The goal is a crystal with a Debye temperature of 175.84 K, within 20.00 K, from a pool of 9 crystals of space group C2/m. Calculations with PET-OMAD-S, run in UPET, check the candidates one by one.

Earlier calculations supply one number per candidate, the mean nearest-neighbour distance:

```json
[
  {"candidate": "Ge3SnS4", "mean nearest-neighbour distance (Å)": 2.6279},
  {"candidate": "Pb4Te2SeS", "mean nearest-neighbour distance (Å)": 3.0488},
  {"candidate": "HfMo3N4", "mean nearest-neighbour distance (Å)": 2.1641},
  {"candidate": "AlCuAg", "mean nearest-neighbour distance (Å)": 2.6348},
  {"candidate": "VWSi4", "mean nearest-neighbour distance (Å)": 2.5571},
  {"candidate": "Ge3SnSe4", "mean nearest-neighbour distance (Å)": 2.7707},
  {"candidate": "Y3Sc4N7", "mean nearest-neighbour distance (Å)": 2.2737},
  {"candidate": "Ge3SnTe4", "mean nearest-neighbour distance (Å)": 2.9698},
  {"candidate": "Ca2Nb2O7", "mean nearest-neighbour distance (Å)": 1.9362}
]
```

The search is guided by earlier results for crystals of space group C2/m, in which a larger mean nearest-neighbour distance usually came with a lower Debye temperature.

The search starts with Y3Sc4N7, whose Debye temperature turns out to be 726.93 K.

The result is too high. Aiming lower, we pick a candidate with a larger mean nearest-neighbour distance, namely Pb4Te2SeS with 3.0488 Å, and obtain 186.69 K.

This crystal meets the target, and the search stops here.